This entry seeks the pressure at which TaVCo6 (P-6m2) has a density of 11.198 g/cm³. A deviation of 0.020 g/cm³ is accepted. The runs use PBEsol in VASP 6.6.1. Runs are available only at the following settings: 0, 4, 8 and 12 GPa.

A first calculation at 8 GPa yields 11.357 g/cm³. The result up to now is too high. The relevant fact is that pressure raises the density. This points toward 4 GPa. At 4 GPa the value is 11.207 g/cm³. The tolerance is met. The search is complete after two runs.